## Tuning the volume per atom of SiGeSn2O8 (Cmm2) by biaxial strain in the (010) plane

This section determines the biaxial strain in the (010) plane for which SiGeSn2O8 (Cmm2) has a volume per atom of 10.124 Å³, with a tolerance of 0.040 Å³. The calculations were done with VASP at the PBEsol level. Only the settings -1.5, 0, +1.5 and +3 % can be run.

The search starts at 0 %, with a result of 10.391 Å³. The current result is too high. Since stretching a crystal usually gives it more volume, the next run uses -1.5 %, on the side this indicates. It gives 10.143 Å³. This is within the tolerance, and the search ends.